For Zn2NCl (R3m), we search for the biaxial strain in the (0001) plane that gives an in-plane stress of -4.231 GPa within 0.400 GPa. The calculations use PBE+D3(BJ) in GPAW 26.7.0. Only the settings -2, -1, +1 and +2 % are open to calculation.

At +1 %, the first run yields 1.892 GPa. So far the result is too high, and more stretching needs more tensile stress. The search therefore continues with -2 % and obtains -4.361 GPa.

The value falls within the tolerance, and the search concludes here. By interpolation, we estimate that exactly -4.231 GPa lies at about -1.94 %.